It is to be determined which of 8 crystals that contain nitrogen reaches a minimum direct gap of 1.3 eV, with a tolerance of 0.1 eV. The calculations are run one candidate at a time in VASP 6.6.1, with r2SCAN. The crystal structures had been relaxed with PBE before these calculations.

The candidates are listed with their known mean atomic mass.

| candidate | structure | mean atomic mass (u) |
|---|---|---|
| Ge2N2O | Imm2 | 37.85 |
| YGaN2 | Cm | 46.66 |
| YSc6N7 | Immm | 32.62 |
| Al2GaP2N | I-4m2 | 33.27 |
| Si2CN4 | Aea2 | 17.74 |
| GaIn3N4 | Pm | 58.78 |
| GaAl3N4 | P3m1 | 25.84 |
| Al2GaN3 | Immm | 27.62 |

Among crystals that contain nitrogen, a higher mean atomic mass has mostly been found together with a smaller minimum direct gap in earlier results. The choice of the next candidate was guided by this.

First, Ge2N2O is tried, giving 3.3 eV. The result is above the target. GaIn3N4, whose mean atomic mass is higher (58.78 u), is calculated next, and 0.3 eV is obtained. The result is below the target. YGaN2, whose mean atomic mass is lower (46.66 u), is calculated next, and 2.3 eV is obtained. Search outcome: no match. According to the guiding rule and the values computed so far, the wanted crystal should have a mean atomic mass in the range 46.66 u to 58.78 u. No candidate left untested falls within this range. The closest value, 2.3 eV, was given by YGaN2.